We want the share of P replaced by Te at which RuPSe (P2_1/c) has a lattice parameter a of 6.030 Å. A tolerance of 0.007 Å is allowed. The runs use PBEsol in the unnamed code. Only 0, 8.33, 12.5 and 25 % can be used as settings.

The first run is at 12.5 %. It gives 5.957 Å. The result lies below the target. To see which way to move, we run at 25 %. The value there is 6.032 Å. Close enough. The search stops after two runs.